Among 13 crystals of three elements, one with a band gap of 6.2 eV, within 0.2 eV, is sought. The band gap is obtained with evGW0@PBEsol in VASP 6.6.1, one candidate per run. Before the present calculations, each structure was relaxed with HSE06. The following table gives the known mean atomic mass of each candidate.

<table>
<tr><th>candidate</th><th>structure</th><th>mean atomic mass (u)</th></tr>
<tr><td>B4SbP3</td><td>I-42m</td><td>32.2</td></tr>
<tr><td>GaAlAs2</td><td>P3m1</td><td>61.6</td></tr>
<tr><td>Li2SnF6</td><td>P321</td><td>27.4</td></tr>
<tr><td>Li2CO3</td><td>P6_3/mmc</td><td>12.3</td></tr>
<tr><td>B2SbAs</td><td>Cm</td><td>54.6</td></tr>
<tr><td>Ga2PN</td><td>Cm</td><td>46.1</td></tr>
<tr><td>AlAgO2</td><td>P6_3/mmc</td><td>41.7</td></tr>
<tr><td>AlCuSe2</td><td>I-42d</td><td>62.1</td></tr>
<tr><td>AlCuTe2</td><td>Pmn2_1</td><td>86.4</td></tr>
<tr><td>W3MoO12</td><td>I4mm</td><td>52.5</td></tr>
<tr><td>Sc5GaN6</td><td>C2/m</td><td>31.5</td></tr>
<tr><td>GaCuS2</td><td>I-42d</td><td>49.3</td></tr>
<tr><td>NbAlO4</td><td>C2/m</td><td>30.6</td></tr>
</table>

The candidates are crystals of three elements. For such crystals of three elements, earlier results link a higher mean atomic mass with a smaller band gap in most cases. The choice relies on this link.

The first calculation, for W3MoO12, yields a band gap of 1.4 eV. To bring the value up, Li2SnF6 is calculated next, with a lower mean atomic mass of 27.4 u. It yields 10.5 eV. On a linear estimate, the target corresponds to a mean atomic mass of about 39.3 u. Among the candidates not yet tried, AlAgO2 is closest with 41.7 u. Its result is 2.9 eV. Joining the two most recent results by a straight line indicates a mean atomic mass of about 35.5 u. Among those left, B4SbP3 (32.2 u) lies nearest and gives 1.6 eV. The value for B4SbP3 went the wrong way, which shows that mean atomic mass does not fully determine the result. The search continues. Since the value is below the target, a crystal with a lower mean atomic mass is chosen next. This is NbAlO4 (30.6 u), which gives 6.2 eV. This crystal is the one that was looked for, and the search ends here.